### A crystal with the wanted minimum direct gap among crystals of space group P-4m2

You want to know which of 9 crystals of space group P-4m2 comes to a minimum direct gap of 1.03 eV, give or take 0.08 eV. I work through them one at a time with PBE in Quantum ESPRESSO. From earlier calculations, the candidates have the following values of volume per atom.

\begin{tabular}{lr}
\hline
candidate & volume per atom (Å³) \\
\hline
YAlN2 & 14.24 \\
TiSiC2 & 11.88 \\
Cd2TeS & 31.01 \\
ScTaN2F2 & 11.53 \\
MgHgS2 & 24.86 \\
Hf2NiPtGe2 & 18.34 \\
Zn2SeS & 21.79 \\
ScAlGa2N4 & 12.18 \\
AlInP2 & 23.47 \\
\hline
\end{tabular}

The choice follows a trend from earlier results for crystals of space group P-4m2: a larger volume per atom mostly comes with a smaller minimum direct gap.

My first calculation is for ScAlGa2N4 and gives 2.42 eV. The value is too high. Next is Zn2SeS, with a larger volume per atom of 21.79 Å³, and it gives 1.47 eV. A straight line through the last two results puts the target at a volume per atom of about 26.24 Å³. Of the crystals left, MgHgS2 comes nearest (24.86 Å³), and it gives 1.07 eV. This meets the target 1.03 eV within the tolerance, and the search ends with this crystal.